## Setting the volume per atom of SrTiO3 (cubic perovskite) by varying the strain along [110] under uniaxial stress

Which strain along [110] under uniaxial stress gives SrTiO3 (cubic perovskite) a volume per atom of 12.22 Å³, allowing 0.01 Å³? The answer comes from calculations with rigid-ion Morse, run in LAMMPS 22 Jul 2025. Runs can only be done at -2.4, -1.2, 0, +1.2 and +2.4 %. Nothing in between is available.

At −2.4 %, the first calculation yields 11.93 Å³.

We know that stretching a crystal usually gives it more volume. With the value so far too low, the next setting to try is −1.2 %. It gives 12.00 Å³.

Joining the last two results by a straight line gives about +2.6 % for the target. At +2.4 %, the nearest setting, the result is 12.22 Å³.

This lies within the tolerance, and the search ends.